# Finding a crystal with a chosen band gap among crystals that contain barium

Using WC calculations in GPAW, one crystal at a time, we look among 11 crystals that contain barium for a band gap of 3.266 eV, within 0.200 eV. The calculations were done on structures relaxed beforehand with a separate method, r2SCAN. Before any calculation, the mean atomic mass of all candidates is known. It is listed below.

```
candidate,mean atomic mass (u)
BaSrHf2O6 (P4/mmm),68
BaMg2Bi2 (P-3m1),121
Ba2TaInO6 (Fm-3m),67
Ba2HI2F (P-4m2),91
BaSb2 (P2_1/m),127
Ba2VSbN4 (P4mm),63
Ba3AsPO8 (R3m),50
Ba2TaAlO6 (Fm-3m),58
Ba2TiSnO6 (Fm-3m),54
BaBi2 (Cmcm),185
Ba2TaGaO6 (Fm-3m),62
```

For crystals that contain barium, earlier results indicate that mean atomic mass and band gap mostly run against each other. A higher mean atomic mass tends to mean a smaller value of band gap, and we let this steer the search.

For BaSb2, our first candidate, the result is 0.000 eV.

The value lies below the target, so the next candidate should have a lower mean atomic mass. We take Ba2TiSnO6, with 54 u, and obtain 2.886 eV.

That falls short, so we pick a candidate with a lower mean atomic mass, namely Ba3AsPO8 (50 u), which yields 4.415 eV.

We now check whether any candidate remains worth computing. The results collected so far, interpreted through the rule that guided the search, indicate that the wanted crystal has a mean atomic mass between 50 u and 54 u. Among the untried candidates there is none with a mean atomic mass in that range, so the search for 3.266 eV ends here after three runs. The closest value we reached was 2.886 eV, belonging to Ba2TiSnO6.